## Tuning the density of Ti2Mo2Si3Ge (Pm) by biaxial strain in the (001) plane

For Ti2Mo2Si3Ge (Pm), the biaxial strain in the (001) plane is varied until the density comes within 0.006 g/cm³ of 6.292 g/cm³, with each setting calculated in VASP at the PBEsol level. No setting other than -1, -0.5, 0, +0.5 and +1 % can be used in a run.

A first calculation at -0.5 % yields 6.260 g/cm³.
So far the result is too low. It is known that stretching a crystal usually lowers its density. The search is therefore moved to -1 %, and 6.296 g/cm³ is obtained.
At -1 %, the calculated value of 6.296 g/cm³ is sufficiently close to the target, so no further runs are needed.
Interpolating between the calculated points, the setting for exactly 6.292 g/cm³ is estimated to be about -0.944 %.